### Search over biaxial strain in the (10-10) plane for a chosen volume per atom of Si3Sn (P-3m1)

The target is a volume per atom of 23.102 Å³ for Si3Sn (P-3m1), with a tolerance of 0.020 Å³. The setting varied is the biaxial strain in the (10-10) plane. Each run uses PBEsol in VASP. Calculations are available only at -1.5, -1, -0.5 and 0 %.

The search starts at −1.5 %. The result is 22.783 Å³. A result that is too low calls for a change of setting. The change is chosen because stretching a crystal usually gives it more volume. −0.5 % is taken next. It yields 23.113 Å³. This value is close enough to the target. The search is complete. An exact value of 23.102 Å³ corresponds to about −0.533 %, by interpolation between the runs.